Among 11 crystals of space group Pnma, a crystal with a density of 4.35 g/cm³ within 0.20 g/cm³ is sought. The candidates are calculated one after another with rVV10 in VASP.

Known values of the mean atomic mass for the candidates are collected in the following table.

\begin{tabular}{lr}
\hline
candidate & mean atomic mass (u) \\
\hline
RuGe & 86.85 \\
WS2 & 82.65 \\
SnS & 75.38 \\
SnSO4 & 35.79 \\
GeS & 52.34 \\
VCoSi & 45.99 \\
TiCoSi & 44.96 \\
WTe2 & 146.35 \\
GeTe & 100.11 \\
Se2C & 56.65 \\
Sb2S3 & 67.94 \\
\hline
\end{tabular}

Earlier results for crystals of space group Pnma show that those with a higher mean atomic mass mostly have a higher density. This trend was used to guide the choice of candidates.

1. Calculation of RuGe as the first candidate yields 9.32 g/cm³.
2. To lower the result, a crystal with a lower mean atomic mass is selected: SnSO4 (35.79 u). Its calculation yields 4.33 g/cm³.

This crystal is therefore the one that was sought, and the search was concluded after two runs.